This workflow looks for the biaxial strain in the (010) plane that brings the minimum direct gap of Al2Ga2InP5 (Imm2) to 1.639 eV, allowing a deviation of 0.060 eV, and answers the question with HSE06 calculations in VASP. Before these calculations, the crystal structures had been relaxed with a different method, LDA. No runs can be made between the listed settings, which are -3.6, -2.4, -1.2 and 0 %.

The initial run is made at 0 % and returns 2.251 eV. With the starting setting at the edge of what is available and its result above the target, the search can only proceed in one direction. It moves to -2.4 %, where the calculation returns 1.834 eV.

From the last two points, a linear estimate places the target at roughly -3.5 %. The run at -3.6 %, the closest setting on offer, returns 1.528 eV. Between -3.6 % and -2.4 %, two neighbouring settings, the result crosses the target of 1.639 eV, although neither run lands within the tolerance. The workflow reports -3.6 % as the closest, with 1.528 eV, and notes that interpolating linearly between the two results gives about -3.2 %.

All of these runs are collected in the following table, in the sequence in which they were carried out.

| strain (%) | minimum direct gap (eV) |
|---|---|
| 0 | 2.251 |
| -2.4 | 1.834 |
| -3.6 | 1.528 |